Finding which of the 13 crystals that contain copper has a transverse speed of sound of 2.2 km/s, within 0.1 km/s, meant calculating the candidates one after the other, which I did with SevenNet-0+D3(BJ) in SevenNet. Below is a table of the candidates with their mean atomic mass, known in advance.

\begin{tabular}{lr}
\hline
candidate & mean atomic mass (u) \\
\hline
AlGaCu2O4 (P-3m1) & 35.97 \\
YIn2Cu3O6 (C2/m) & 50.43 \\
Y2InCu3O6 (C2/m) & 48.27 \\
La2YCu3O6 (C2/m) & 54.45 \\
NbCuO3 (R-3c) & 40.89 \\
AlInCu2O4 (C2/m) & 41.61 \\
AlGaCu2O4 (C2/m) & 35.97 \\
CuInS2 (Ama2) & 60.62 \\
CuBSeS (I2\_12\_12\_1) & 46.35 \\
GaInCu2O4 (P-3m1) & 46.95 \\
Y2Cu3BiO6 (C2/m) & 56.12 \\
In2CuAgS4 (Ama2) & 66.16 \\
AlInCu2O4 (P2/m) & 41.61 \\
\hline
\end{tabular}

Earlier results for crystals that contain copper show that those with a higher mean atomic mass mostly have a lower transverse speed of sound, and I used this to guide the choice. For YIn2Cu3O6, the first one I calculated, the result was 1.9 km/s. To bring the value up, the next candidate needed a lower mean atomic mass, so I took CuBSeS (46.35 u), which gave 2.5 km/s. The last two results, joined by a straight line, point to a mean atomic mass of about 48.39 u. Among the remaining crystals Y2InCu3O6 is closest, with 48.27 u, and it gave 1.8 km/s. A straight line through the last two results puts the target at a mean atomic mass of about 47.17 u. Of the crystals left, GaInCu2O4 comes nearest, at 46.95 u, and it gave 2.2 km/s. This is therefore the crystal the search was meant to find, reached after four runs.